Which of 12 magnesium vacancies has a defect formation energy of 3.4 eV, within 0.3 eV? We answer this by calculating the defect formation energy of one candidate after another with PBEsol in the unnamed plane-wave code.

Values of outward shift of the neighbours for all candidates, known from earlier calculations, are collected in the table below.

| candidate | crystal structure | defect | mean outward shift of neighbours (Å) |
|---|---|---|---|
| MgZnSe2 | R-3m | Mg vacancy, cell of 27 atoms | 0.1 |
| K2Mg3Ga3 | R3m | Mg vacancy (next to 4 Ga and 4 K), cell of 31 atoms | -0.1 |
| CaMg14Nb | P-6m2 | Mg vacancy (next to 2 Ca and 10 Mg), cell of 47 atoms | 0.0 |
| Mg2VO3 | Immm | Mg vacancy, cell of 47 atoms | 0.1 |
| MgCdSiSnO6 | R3 | Mg vacancy, cell of 69 atoms | 0.1 |
| Mg2SiO4 | spinel | Mg vacancy, cell of 55 atoms | 0.1 |
| MgIn2O4 | spinel | Mg vacancy, cell of 27 atoms | 0.2 |
| YMgAg | P-62m | Mg vacancy, cell of 26 atoms | 0.0 |
| Mg2ZnO3 | P-3m1 | Mg vacancy (site 1 of 3), cell of 47 atoms | 0.1 |
| MgSiO3 | R3c | Mg vacancy, cell of 39 atoms | 0.1 |
| KMgP | P4/nmm | Mg vacancy, cell of 23 atoms | 0.1 |
| Mg2ZnCdO4 | P3m1 | Mg vacancy (site 2 of 2), cell of 31 atoms | 0.2 |

Earlier results for magnesium vacancies show that those with a larger outward shift of the neighbours mostly have a higher defect formation energy. This guides the choice of candidates.

1. The first candidate is the Mg vacancy in Mg2ZnCdO4, with a calculated defect formation energy of 8.5 eV.
2. To lower the result, we select the Mg vacancy in MgZnSe2, with a smaller outward shift of the neighbours of 0.1 Å. Its value is 3.5 eV.

The search is thus complete after two runs, with this crystal as the result.